Using r2SCAN in the unnamed code, we calculate the substitution energy of one candidate at a time, looking among 12 platinum-doped crystals for one that gives 4.0 eV within 0.4 eV. Here is the distance to the site's neighbours for each candidate, as found in earlier calculations.

| candidate | crystal structure | defect | mean distance to neighbours (Å) |
|---|---|---|---|
| BiFeO3 | R3c | Pt-doped, cell of 40 atoms | 2.0570 |
| ZrPd7As2 | I4/mmm | Pt-doped, cell of 30 atoms | 2.8441 |
| LaInCu2 | Heusler | Pt-doped, cell of 32 atoms | 2.9855 |
| MoN | P6_3/mmc | Pt-doped, cell of 32 atoms | 2.3412 |
| ThNi2 | cubic Laves | Pt-doped, cell of 24 atoms | 2.6386 |
| CuSn | NiAs type | Pt-doped, cell of 32 atoms | 2.6919 |
| LiNbO3 | R3c | Pt-doped, cell of 70 atoms | 2.3252 |
| Fe2As | P4/nmm | Pt-doped, cell of 24 atoms | 2.6621 |
| Cd3Pd | Cu3Au type | Pt-doped, cell of 32 atoms | 2.9666 |
| ZrO2 | P4_2/nmc | Pt-doped, cell of 48 atoms | 2.0105 |
| MgSe | zinc blende | Pt-doped, cell of 54 atoms | 2.5370 |
| SiO2 | P4_2/mnm | Pt-doped, cell of 48 atoms | 1.9431 |

Earlier results for platinum-doped crystals show that those with a larger distance to the site's neighbours mostly have a lower substitution energy. We can use this to guide our choice.

We start with Pt-doped ThNi2. The calculation gives −1.3 eV.

Since the value falls short, we look for a smaller distance to the site's neighbours. Pt-doped BiFeO3 has 2.0570 Å, and its result is 3.9 eV.

We are now close enough to the target of 4.0 eV, and this crystal is the one we wanted.